## A target ionisation energy among films that contain arsenic

Which of 12 films that contain arsenic reaches an ionisation energy of 4.066 eV, within 0.030 eV? To answer this, the ionisation energy is computed with PBEsol+D3(BJ) in VASP for one candidate at a time. A prior relaxation with PBEsol provided the crystal structures on which these calculations are based. Earlier calculations already provide the band gap for every candidate, and these values are collected in the following table.

| candidate | crystal structure | film | band gap (eV) |
|---|---|---|---|
| InBAsP(11-20) | P3m1 | 7.4 Å | 0.7 |
| GaAs(110) | zinc blende | 8.0 Å | 0.9 |
| AlGa3In2As6(10-10) | P31m | 12.3 Å | 1.0 |
| GaAlAs2(010) | Pmc2_1 | 13.8 Å | 1.2 |
| In2AsN(11-20) | P3m1 | 7.7 Å | 0.4 |
| AlGaInAs3(10-10) | – | 7 Å, As at the surface | 0.9 |
| Al3InSb3As(11-20) | R3m | 13.0 Å | 0.3 |
| Cd2AsBr(11-20) | P3m1 | 8.9 Å | 0.8 |
| Al2Ga2In2Sb3As3(10-10) | – | 7 Å, Sb at the surface | 0.1 |
| AlGaAsN(11-20) | P3m1 | 10.6 Å | 0.3 |
| GaInBiAs(11-20) | R3m | 11.0 Å | 0.3 |
| CdAs(010) | Pbca | 11.7 Å | 0.4 |

Among films that contain arsenic, earlier results show that those with a larger band gap mostly have a higher ionisation energy. This guides the choice of the next candidate.

Beginning with GaAlAs2(010), the workflow obtains an ionisation energy of 5.101 eV. Since the result lies above the target, a crystal with a smaller band gap is taken next: Al3InSb3As(11-20), at 0.3 eV, which gives 4.738 eV. This is too high, so the next candidate should have a smaller band gap. The choice is Al2Ga2In2Sb3As3(10-10), whose band gap is 0.1 eV, and it gives 4.063 eV. This crystal is therefore the one the search was looking for, and the search ends after three runs.